The band gap of crystals that contain yttrium and the search for a target value

Among 17 crystals that contain yttrium, the aim was to find one with a band gap of 4.01 eV, within 0.20 eV. Each candidate was calculated separately with AM05 in Quantum ESPRESSO 7.5. The atomic positions and cell shapes came from an earlier relaxation with PBEsol.

The following table lists the candidates with their mean atomic mass, which did not need to be calculated.

| candidate | structure | mean atomic mass (u) |
|---|---|---|
| LaYAl2O6 | R32 | 38 |
| YCo5 | P6/mmm | 64 |
| YAl2GaO6 | R32 | 31 |
| LaY3O6 | P3m1 | 50 |
| YScGaN3 | Cm | 41 |
| Y2TiAlN4 | P-42m | 39 |
| Ba2YTaF12 | C222 | 48 |
| NaYSe2 | R-3m | 67 |
| YIn3N4 | Pmmm | 61 |
| Y3AlO6 | R3 | 39 |
| YAl2GaN4 | P-42m | 34 |
| YGaInN3 | Cm | 53 |
| YSe | Immm | 84 |
| LuYO3 | I4/mcm | 62 |
| YScSi2O7 | C2 | 27 |
| Y2ScGaN4 | R3m | 44 |
| Y5AlAs6 | P-6m2 | 77 |

Earlier results showed a trend for crystals that contain yttrium: those with a higher mean atomic mass mostly had a smaller band gap. This guided which candidate was tried.

The first calculation was for NaYSe2, and the result was 1.76 eV.

Since the result was below the target, I moved to a lower mean atomic mass and took Ba2YTaF12 (48 u). This gave 4.81 eV.

A straight line through the last two results put the target at a mean atomic mass of about 53 u. Of the remaining candidates, YGaInN3 came closest, with 53 u, and it gave 1.73 eV.

A linear estimate from the last two results placed the target at a mean atomic mass of about 49 u. The nearest candidate left was LaY3O6 (50 u), which gave 4.05 eV.

This matched the target of 4.01 eV, and the search was stopped.